**Screening of crystals of space group Cm for a given shear modulus**

Calculations with PET-OMat-S+D3(BJ) in UPET 0.3.1 are made for one candidate at a time to find which of 14 crystals of space group Cm has a shear modulus of 104.44 GPa to within 4.00 GPa.

The volume per atom of each candidate is known from earlier calculations and is listed below.

```
candidate	volume per atom (Å³)
Cs6ZnSnSe6	40.25
In6Te4Se3S2	29.41
Hf2Sn2Se5S3	24.11
ZrHf2Se2S4	22.62
SbPN2Cl4	24.73
YSc2In3N6	12.52
AlGa2In3Se3S3	25.20
Al2In4Se3S3	23.67
AlGa2P2N	16.77
Cs6ZnSnTe6	47.93
In5As4P	27.95
TaNb2P3	15.57
Al2AsP	21.45
TiSn3SeS7	21.98
```

The choice of candidates follows a trend seen earlier for crystals of space group Cm. Where the volume per atom is larger, the shear modulus is mostly lower.

In6Te4Se3S2 is calculated first and gives 12.97 GPa. Too low. Moving to a smaller volume per atom, YSc2In3N6 (12.52 Å³) is calculated and yields 106.46 GPa. This is the crystal that was looked for, and the search ends.